Among 11 crystals of two elements, we look for one whose minimum direct gap is 3.6 eV, to within 0.3 eV. Each candidate is calculated in turn with G0W0@PBE, using VASP. Before these calculations were made, the structures were relaxed with LDA, a different method. What we know in advance is the mean atomic mass of each candidate, shown in the table below.

| candidate | mean atomic mass (u) |
|---|---|
| SiGe (Pmm2) | 50 |
| GeS2 (I-42d) | 46 |
| InP (wurtzite) | 73 |
| SiO2 (P3_121) | 20 |
| MgO (P6_3/mmc) | 20 |
| SiO2 (P4_2/mnm) | 20 |
| SnO2 (P4_2/mnm) | 50 |
| SrO (P6_3/mmc) | 52 |
| MgO (P4_2/mnm) | 20 |
| GaP (R-3m) | 50 |
| ZnSe (wurtzite) | 72 |

Within crystals of two elements, earlier results show a higher mean atomic mass mostly paired with a smaller minimum direct gap, and this is what guides the choice here. For SnO2, the first candidate, the calculation gives a minimum direct gap of 2.7 eV. This is too low, so the next candidate should have a lower mean atomic mass: SiO2 (P3_121), with a mean atomic mass of 20 u. It gives 9.3 eV. By a linear estimate the target should lie at a mean atomic mass of about 46 u. No remaining candidate is closer than GeS2, at 46 u, and its result is 3.7 eV. Its result lies within the tolerance of the target, so this is the crystal sought, found after three runs.